# A crystal with a chosen maximum zone-centre phonon frequency without LO shift among crystals of space group P-4m2

Among 11 crystals of space group P-4m2, we search for a maximum zone-centre phonon frequency without LO shift of 218.3 cm⁻¹, with a tolerance of 9.0 cm⁻¹. The maximum zone-centre phonon frequency without LO shift is calculated for one candidate after another, with SevenNet-l3i5 in SevenNet.

For each candidate, the mean atomic mass is known in advance. The values are listed here.

```
candidate,mean atomic mass (u)
MnFeNi3Pd3,76
SiGeSn2,85
Fe2Co3Pt3,109
MnCoNi3Pd3,76
Si3Ge,39
Ga4AsP3,56
Si3Sn,51
Fe3Pd3Pt2,110
CaZn5O6,39
GaInP2,62
Bi2TeCl2O,105
```

The choice was guided by earlier results for crystals of space group P-4m2. In that group, those with a higher mean atomic mass mostly have a lower maximum zone-centre phonon frequency without LO shift.

For Si3Sn, the first candidate, we get 432.9 cm⁻¹.

That value is too high. We move to a higher mean atomic mass and take Fe2Co3Pt3, whose mean atomic mass is 109 u. The result is 280.4 cm⁻¹.

Since the result is too high, we look for a higher mean atomic mass. Fe3Pd3Pt2 has 110 u. Its result is 212.7 cm⁻¹.

It meets the target within the tolerance. The search needed three runs to find this crystal.